Finding the share of P replaced by As at which InP (zinc blende) reaches a target volume per atom

At which share of P replaced by As does the volume per atom of InP (zinc blende) reach 26.392 Å³, within 0.200 Å³? We answer this with SevenNet-l3i5 calculations in SevenNet 0.13.0. The available settings are 0, 25, 50, 75 and 100 %. Runs at any other setting are not possible.

Our first calculation is at 100 %. It yields 29.672 Å³. The first run used the setting at one end of the range, and its result was too high. Only settings on one side remain. The next run uses 75 % and gives 28.847 Å³.

The linear estimate from the last two runs is about 1 %. The closest setting we can use is 0 %. There the result is 26.394 Å³. This meets the target. The search is over after three runs.